Here the search runs over crystals, not settings: 13 crystals that contain selenium, each calculated in turn with SevenNet-l3i5 in SevenNet, until one has a transverse speed of sound of 1.96 km/s within 0.03 km/s.

Here are the candidates with their known mean atomic mass:

| candidate | structure | mean atomic mass (u) |
|---|---|---|
| Cd4PbSe5 | C2/m | 105 |
| Zn2Cd2Te2SeS | Amm2 | 90 |
| CdHg4Se5 | Imm2 | 131 |
| ZnCu2GeSe4 | I-4 | 73 |
| Sc3AgAs2Se2 | P-4m2 | 69 |
| ZnHg4Te4Se | I-4 | 146 |
| MgZn2SeS2 | P3m1 | 50 |
| ZnHgSe2 | P3m1 | 106 |
| YBiSeO2 | Cmcm | 82 |
| Zn3TeSeS | P3m1 | 72 |
| ZnBe2CdTeSe3 | Pmm2 | 70 |
| GeSnSe2 | P4/mmm | 87 |
| Cd4Te2SeS | Amm2 | 102 |

We can use a trend from earlier results: in crystals that contain selenium, a higher mean atomic mass usually comes with a lower transverse speed of sound.

The calculation for Zn2Cd2Te2SeS, the first candidate, gives 1.79 km/s. The result is below the target, so we move to a lower mean atomic mass. The crystal ZnCu2GeSe4, at 73 u, gives 1.97 km/s. This crystal meets the target within the tolerance, and the search ends after two runs.